**Finding the pressure that gives Fe (bcc) the Drude plasma energy we want**

This example shows how to search for the pressure that brings the Drude plasma energy of Fe (bcc) to 6.612 eV, within 0.010 eV. Each run is an RPBE calculation in VASP 6.6.1. Runs are possible at 0, 2, 4, 6 and 8 GPa, and at no other settings in between or beyond these.

We begin at 2 GPa, which gives 6.553 eV. We are below the target, and we cannot tell from one result which way to go. A run at 4 GPa gives 6.618 eV. This lies within the tolerance, so the search is finished after two runs. Interpolating between the runs we have made, exactly 6.612 eV corresponds to about 3.82 GPa.